Suppose we need a crystal with an elastic constant C13 of 101.98 GPa, within 4.00 GPa, and we have 9 crystals of space group I4/mcm to choose from. The elastic constant C13 is calculated with PBEsol in Quantum ESPRESSO, one candidate at a time. Earlier calculations have already provided the mean nearest-neighbour distance for every candidate, as shown in the table below.

| candidate | mean nearest-neighbour distance (Å) |
|---|---|
| KHCl2 | 1.98 |
| NaHF2 | 1.47 |
| BaZrO3 | 2.25 |
| KHF2 | 1.54 |
| Al2Cu | 2.51 |
| CsHF2 | 1.63 |
| KHBr2 | 2.13 |
| PdSi2 | 2.45 |
| Ti2Fe | 2.49 |

To choose among the candidates, we rely on earlier results for crystals of space group I4/mcm. In those, a larger mean nearest-neighbour distance has mostly been accompanied by a higher elastic constant C13. We begin with BaZrO3, whose elastic constant C13 comes out as 94.65 GPa. This is too low, so we next try a crystal with a larger mean nearest-neighbour distance: PdSi2, whose mean nearest-neighbour distance is 2.45 Å. It gives 103.13 GPa. That is close enough to 101.98 GPa, which makes this crystal the one we wanted. We needed two runs to find it.